The aim here is to find the thickness of a film with (110) faces at which LiPN2 (I-42d) attains a mean nearest-neighbour distance of 1.706 Å, to within 0.001 Å. The answer comes from calculations with PET-OMat-S+D3(BJ), run in UPET. Within this study, a crystal can be computed at 4.8, 6.4, 8.1 and 9.7 Å only.

A first calculation at 4.8 Å yields 1.686 Å.

Since the first run already used an extreme setting and its result came out too low, there was no choice about the direction of the next step. That step was 8.1 Å, with a result of 1.706 Å. This meets the target within the tolerance, and two runs were needed in all.